We look for the pressure that brings the lattice parameter b of WSnSe4 (P2/m) to 3.5554 Å, allowing a deviation of 0.0040 Å. The runs are rev-vdW-DF2 calculations carried out in VASP. Calculations are available only at 0, 1, 2 and 3 GPa, so the answer has to be chosen from among these settings.

At 3 GPa, the first run gives a value of 3.5237 Å. As the value we have is too low, we use the fact that pressure usually shortens the lattice parameters to decide where to go next. This points to 2 GPa, for which the calculation gives 3.5439 Å.

The linear estimate from the last two runs is about 1.4 GPa, so the next run is at the nearest available setting, 1 GPa. It gives 3.5648 Å. The target of 3.5554 Å lies between the results for 1 GPa and 2 GPa, which are neighbouring settings, yet neither result is within the tolerance. The closer of the two is 1 GPa, with 3.5648 Å, and a straight line between the two results reaches the target at about 1.4 GPa.

The table below lists every run described above, in the order in which it was carried out.

<table>
<tr><th>pressure (GPa)</th><th>b (Å)</th></tr>
<tr><td>3</td><td>3.5237</td></tr>
<tr><td>2</td><td>3.5439</td></tr>
<tr><td>1</td><td>3.5648</td></tr>
</table>